The question is which of 13 crystals of four elements has a minimum direct gap of 2.21 eV, within 0.20 eV. The minimum direct gap is calculated for one candidate at a time with r2SCAN in VASP 6.6.1. The following table lists the previously calculated formation energy of each candidate.

| candidate | formation energy (eV/atom) |
|---|---|
| AlGa2InP4 (R3m) | -0.5096 |
| Zn3PbTe2Se2 (Pm) | -0.5556 |
| GaIn2B2P5 (R3m) | -0.0408 |
| Al2GaIn3N6 (P3m1) | -0.6201 |
| B3AsPN (P3m1) | -0.1174 |
| ScAl2BiO6 (P-3m1) | -2.8343 |
| YScIn2N4 (P2/m) | -1.0076 |
| Sc3Al2BN6 (Amm2) | -1.3078 |
| ThCuAgS3 (Cmcm) | -1.1790 |
| RbYBr2Cl2 (R3m) | -2.3032 |
| La2ScAl3O9 (P-3m1) | -3.5126 |
| Ba2TaGaO6 (Fm-3m) | -3.0501 |
| ScAlBiN3 (P3m1) | -0.7207 |

Since earlier results for crystals of four elements show that a smaller minimum direct gap is mostly found together with a higher formation energy, the candidates were chosen accordingly. A first calculation for ScAlBiN3 yields 1.70 eV. As the result is below the target, ThCuAgS3 was chosen next for its lower formation energy (-1.1790 eV/atom). This gives 2.10 eV. This is therefore the crystal that was being looked for, with the target of 2.21 eV met within tolerance.